Question: which biaxial strain in the (0001) plane gives Zr2Ti2VN5 (R-3m) an in-plane stress of 3.94 GPa, to within 0.80 GPa? Runs with VASP 6.6.1 at the PBEsol level settle it. The calculations are limited to -1.6, -0.8, +0.8 and +1.6 %.

The first run, at -1.6 %, gives -8.15 GPa.

The current value is too low. More stretching needs more tensile stress, so -0.8 % is the next choice, and it gives -3.93 GPa.

From a straight line through the last two runs, the estimate is +0.69 %. The run at +0.8 %, nearest to it, gives 3.66 GPa.

The result is within tolerance, which ends the search after three runs.